I looked for a crystal among 11 crystals that contain gallium whose band gap is 2.896 eV, allowing 0.100 eV either way, using LDA in PySCF on one candidate at a time. Before these calculations I relaxed the structures with PBEsol.

The mean atomic mass is already known for every candidate and is listed below.

```
candidate,mean atomic mass (u)
Ga3BP4 (P-43m),43
AlGaBi2 (P3m1),129
Ga3AlN4 (P-43m),37
TbGaAs (P-6m2),101
Al3GaSb2As2 (P-4m2),68
Al2GaBN4 (Pm),24
GaInN2 (P4/mmm),53
Al2GaInSe6 (P1),71
GaAlN2 (Pmn2_1),31
Ga2AsP (P-4m2),61
MnGaCo2 (Heusler),61
```

Earlier results for crystals that contain gallium show that those with a higher mean atomic mass mostly have a smaller band gap. I use this to guide the choice.

For Al2GaInSe6, the first candidate, I get 1.127 eV. That is too low, so I take a crystal with a lower mean atomic mass: GaAlN2, with 31 u. It gives 2.953 eV. The result is close enough to 2.896 eV, which makes this the crystal I was after.